# Search among crystals of space group Cc for a set effective hole mass

Which of these 10 crystals of space group Cc has an effective hole mass of 1.34 mₑ, within 0.05 mₑ? We calculate the effective hole mass one candidate at a time, using PBEsol in Quantum ESPRESSO 7.5. The table lists the band gap for each candidate, from earlier calculations.

| candidate | band gap (eV) |
|---|---|
| AlCuSeS | 1.27 |
| Al3As2P | 1.34 |
| SrGa2O4 | 2.94 |
| ZnSiAsP | 1.02 |
| Si2CSO | 2.65 |
| GaAuO3 | 1.28 |
| Zn3GaBN4 | 0.76 |
| Si3Ge3N8 | 3.32 |
| In2S3 | 1.53 |
| Zn3AlGaN4 | 0.92 |

Earlier results on crystals of space group Cc are used here. In that group, the effective hole mass is mostly larger where the band gap is larger.

Start: ZnSiAsP, with an effective hole mass of 0.21 mₑ. The result is below target. We move to a larger band gap and pick SrGa2O4 (2.94 eV). Result: 1.35 mₑ. This is the crystal that was looked for. The search ends after two runs.